Tuning the pressure to reach a chosen change in volume per atom in GeSb2S4 (I-4m2)

Here is the question. At which pressure does the change in volume per atom of GeSb2S4 (I-4m2) reach -2.4 %, within 0.1 %? We answer it with PBE calculations in Quantum ESPRESSO. The catch is that runs exist for 0.5, 1, 1.5 and 2 GPa and for nothing in between.

We start at 2 GPa. The result is -3.2 %. At the extreme setting used first, the computed value is too low. The remaining settings lie on a single side, and 1.5 GPa is taken next. It gives -2.4 %. That result falls inside the tolerance. The search ends here, with two runs in total.